Which of 11 crystals of three elements has a Young's modulus of 142.51 GPa, to within 5.00 GPa? To answer this, the Young's modulus is calculated with SevenNet-0 in SevenNet for one candidate at a time. Previous calculations supply the following values of the mean nearest-neighbour distance for the candidates.

```
candidate	mean nearest-neighbour distance (Å)
Zr10Al3As3 (P-62m)	2.7909
Nb2V3Mo (R-3m)	2.6839
WTeO6 (R32)	1.9313
ZrNbN2 (P4/nmm)	2.2032
NbBiO4 (Cmmm)	2.0719
Ni2Pt3Ru (C2/m)	2.6466
MnCo2Sn3 (Imma)	2.6257
HfGeN2 (P4/mmm)	2.2534
FeNi6Cu (Cmmm)	2.4898
MgGeO3 (R-3)	1.9193
MnFe2Co (P3m1)	2.4196
```

Earlier results for crystals of three elements show that those with a larger mean nearest-neighbour distance mostly have a lower Young's modulus, and this guides the choice of candidates. MgGeO3 is calculated first and gives 215.67 GPa. Since the value exceeds the target, the next candidate should have a larger mean nearest-neighbour distance. The choice falls on MnFe2Co (2.4196 Å), which gives 220.46 GPa. For MnFe2Co, the value departs from the target rather than approaching it. This shows that the mean nearest-neighbour distance is not all that matters, and further candidates are considered. Being too high, this value points to a crystal with a larger mean nearest-neighbour distance. Zr10Al3As3, with 2.7909 Å, is calculated next and gives 72.91 GPa. A straight line through the preceding two results meets the target at a mean nearest-neighbour distance of approximately 2.6158 Å. The candidate closest to this is MnCo2Sn3, with 2.6257 Å, and it yields 98.49 GPa. Since the value falls short of the target, the next candidate should have a smaller mean nearest-neighbour distance. The choice falls on FeNi6Cu (2.4898 Å), which gives 141.12 GPa. Accordingly, this is the crystal that was looked for, and no further candidates need be examined.